# A crystal with the wanted minimum direct gap among films that contain vanadium

Among 13 films that contain vanadium, I looked for one with a minimum direct gap of 2.77 eV, within 0.09 eV, calculating one at a time with PBEsol in VASP 6.6.1. Earlier calculations already give the mean nearest-neighbour distance of every candidate, listed below.

```
candidate,crystal structure,film,mean nearest-neighbour distance (Å)
V2CdO6(010),C2/m,7.2 Å,1.7397
LuVO4(110),I4_1/amd,7.4 Å,1.7915
MgV2O6(010),C2/m,5.2 Å,1.7221
Ta2VN5(001),–,"10 Å, V at the surface",1.9061
VSbO4(100),I-4m2,3.9 Å,1.8041
BiVO4(001),I4_1/a,11.6 Å,1.8216
VInC2(11-20),R3m,10.2 Å,1.9220
V2Cd2O7(110),C2/m,5.4 Å,1.7962
V2Zn2O7(110),C2/m,10.1 Å,1.7693
Ti3V2O10(001),–,"7 Å, V at the surface",1.8306
YVO4(110),I4_1/amd,10.1 Å,1.8012
CaV2O6(110),C2/m,10.3 Å,1.7578
LaVO4(110),I4_1/amd,10.5 Å,1.8289
```

Among films that contain vanadium, a larger mean nearest-neighbour distance has mostly gone with a smaller minimum direct gap in earlier results. That steered which candidate I picked next.

1. First up was BiVO4(001), with a result of 2.14 eV.
2. Too low, so I picked V2Zn2O7(110), whose mean nearest-neighbour distance of 1.7693 Å is smaller. Its result was 2.37 eV.
3. With the result too low, V2CdO6(010) came next because of its smaller mean nearest-neighbour distance (1.7397 Å). It gave 2.82 eV.

This one fits, and the search ended after three runs.